## Picking a crystal by its mean nearest-neighbour distance from crystals that contain niobium

Among 11 crystals that contain niobium, which reaches a mean nearest-neighbour distance of 2.7728 Å to within 0.0200 Å? MACE 0.3.16 calculations with MACE-MPA-0, one candidate at a time, will tell.

Already available for every candidate is its mean atomic mass:

| candidate | mean atomic mass (u) |
|---|---|
| NbNi2Ge (Pmmn) | 70.73 |
| ZrNb2Re (P2/m) | 115.81 |
| TiNbCN (R3m) | 41.70 |
| Ti2Nb2CN (Pm) | 51.26 |
| LaNbO4 (Cmmm) | 49.30 |
| Hf2NbCr2N5 (R3m) | 62.39 |
| NbVC2 (P4/mmm) | 41.97 |
| CsRbK2Nb4O12 (I4/mmm) | 43.01 |
| TiNbTe2Se2 (Pm) | 92.32 |
| TaNb4CN4 (P3m1) | 62.06 |
| LaY3Ta2Nb2O16 (C2) | 50.39 |

Earlier results for crystals that contain niobium show that those with a higher mean atomic mass mostly have a larger mean nearest-neighbour distance. This guides the choice of candidates. The first candidate is Ti2Nb2CN, with a mean nearest-neighbour distance of 2.1255 Å. The value falls short of the target, so the next candidate has a higher mean atomic mass. ZrNb2Re, at 115.81 u, gives 2.7591 Å. That is the crystal sought. Search complete after two runs.